For GeSnO4 (Pnc2), we look for the biaxial strain in the (001) plane that brings the density to 6.90 g/cm³, to within 0.02 g/cm³, using r2SCAN calculations in VASP 6.6.1. Runs can be done only at -3, -1.5, 0, +1.5 and +3 %, and at no other settings.

Run one is at 0 % and comes out at 6.71 g/cm³. -1.5 % comes next, because the value is too low and stretching a crystal usually lowers its density. This run gives 6.81 g/cm³.

Drawing a straight line through the last two results puts the target near -2.9 %. We run the nearest available setting, -3 %, and get 6.90 g/cm³. Close enough to 6.90 g/cm³, so no further runs are needed.